Our target is a mean nearest-neighbour distance of 2.554 Å for TaSi2 (P6_422), within 0.002 Å. We vary the biaxial strain in the (11-20) plane and calculate each setting with PBEsol in GPAW 26.7.0. Runs are available at -2.25, -1.5, -0.75 and 0 % and at no other setting, so the answer must be one of these.

Our first setting is 0 %. It gives 2.569 Å. The value so far is too high. Since stretching a crystal usually moves its atoms apart, we move to −0.75 %, which gives 2.553 Å. This is within the tolerance, so the search stops here. For exactly 2.554 Å, interpolation between the runs suggests about −0.703 %.